The question is this. At which strain along [1-100] under uniaxial stress does the transverse strain of SiGe (wurtzite) reach -0.16 %, within 0.03 %? Calculations with PW91 in VASP will answer it. Only the settings -2, -1, +1 and +2 % can be computed. Values between them are not available.

At +2 %, the starting point, the value is -0.32 %.

The current value is too low. We recall that a crystal that is stretched in one direction usually shrinks across it. This points to +1 % as the next setting, and the calculation gives -0.17 %. That value falls within the tolerance, and the search stops here.